## Screen of crystals of four elements by longitudinal speed of sound

For 14 crystals of four elements, the question is which one has a longitudinal speed of sound of 5.6 km/s, give or take 0.1 km/s. The longitudinal speed of sound of each candidate is calculated in turn with MACE-MPA-0 in MACE 0.3.16.

Each candidate's mean nearest-neighbour distance comes from earlier calculations and is shown in the following table.

```
candidate,structure,mean nearest-neighbour distance (Å)
VCrWN3,P3m1,2.0692
ZrHfSi2Ge2,C2,2.6986
BaZr2PbO6,Cmcm,2.2382
La2CrNiO6,Fm-3m,2.0872
ScIn2BiO6,P-3m1,2.1696
Ti2AlGaO6,R3,1.9315
Ni4CuAg7Sn4,Pm,2.7009
Ta3Nb2VN6,P3,2.0357
Na4PtRuSb4,C2/m,2.8427
CoNiIrSi6,P3m1,2.3365
Y2TaNbO8,Pnc2,1.9961
ZrCo6Si3Ge3,P-6m2,2.3907
Al5GaAs3N3,P3m1,2.0812
MnCo3Si3Pb,R3,2.3551
```

Within crystals of four elements, earlier results point to a lower longitudinal speed of sound for those with a larger mean nearest-neighbour distance, in most cases. This serves as a guide in the search.

1. The search begins with MnCo3Si3Pb, which gives 4.7 km/s.
2. With the result too low, ScIn2BiO6 follows, having a smaller mean nearest-neighbour distance of 2.1696 Å. It gives 5.5 km/s.

That makes it the crystal sought, and the search stops after two runs.